Calculations with r2SCAN in the unnamed plane-wave code, carried out for one candidate at a time, are used to find which of 10 crystals that contain scandium has an electronic permittivity of 3.253 within 0.100. A relaxation with PBEsol preceded these calculations and supplied the crystal structures. Each candidate's band gap has been determined in earlier calculations. The values are as follows.

| candidate | structure | band gap (eV) |
|---|---|---|
| Y2ScInN4 | C2/m | 1.34 |
| Sc2Al3GaN6 | C2/m | 2.18 |
| Y3ScGa2N6 | Cm | 2.17 |
| ScTlS2 | P6_3/mmc | 1.14 |
| Sc3GaN4 | C2/m | 0.97 |
| YScSi2O7 | C2 | 5.34 |
| ScB2N3 | P3m1 | 1.68 |
| MgScGaSnN4 | Pm | 1.68 |
| ScInN2 | C2/m | 1.88 |
| ScAl3Ga2N6 | Cm | 3.62 |

Earlier calculations on crystals that contain scandium indicate that band gap and electronic permittivity mostly move in opposite directions: a larger band gap usually accompanies a lower electronic permittivity. The candidates are chosen accordingly.

1. The initial calculation, for ScInN2, yields 8.357.
2. This is too high, so a crystal with a larger band gap is taken next: YScSi2O7, whose band gap is 5.34 eV. It gives 3.224.

With its result inside the tolerance, this crystal is the one sought, and no further candidates are examined.